# Screening of crystals of space group P6/mmm for mean nearest-neighbour distance

For 12 crystals of space group P6/mmm, the question is which one reaches a mean nearest-neighbour distance of 2.568 Å within 0.030 Å. One candidate after another is calculated with LDA, using CP2K. Each candidate's mean atomic mass, known beforehand, is given in the following table.

| candidate | mean atomic mass (u) |
|---|---|
| AlB2 | 16 |
| YNi5 | 64 |
| CoSn | 89 |
| YB2 | 37 |
| KAl9Co2 | 33 |
| Zn | 65 |
| Si2Sn | 58 |
| LaHg2 | 180 |
| KIn9Ni2 | 99 |
| LaNi3Cu2 | 74 |
| YSi2 | 48 |
| MoB2 | 39 |

Among crystals of space group P6/mmm, a higher mean atomic mass has mostly gone with a larger mean nearest-neighbour distance in earlier results. The choice of candidate follows this.

1. For the first candidate, YB2, the mean nearest-neighbour distance comes out as 2.138 Å.
2. A higher mean atomic mass is needed after this low result, and KIn9Ni2, at 99 u, is calculated next, giving 2.763 Å.
3. The last two results, on a straight line, point to a mean atomic mass near 80 u. Among the candidates not yet calculated, LaNi3Cu2 (74 u) lies nearest and gives 2.488 Å.
4. Joining the last two results by a straight line gives a mean atomic mass of roughly 81 u for the target. With a mean atomic mass of 89 u, CoSn is the closest of those left, and its result is 2.559 Å.

The result matches the target of 2.568 Å within the tolerance, so this is the crystal that was looked for.